This entry finds the share of Te replaced by Se at which the volume per atom of SrTe (rock salt) reaches 36.42 Å³, within 0.30 Å³. Calculations with PBE in CP2K supply each value. Only the settings 0, 25, 50, 75 and 100 % are available for this search.

The first run, at 0 %, gives 37.67 Å³. The first result, from a setting at the end of the range, lies above the target. The remaining settings all lie on one side, and the search picks 50 % from them. This run returns 34.86 Å³. A linear estimate from the last two runs puts the target near 22 %. The run at 25 %, the closest setting available, gives 36.31 Å³. This result is close enough to 36.42 Å³, and the search ends after three runs.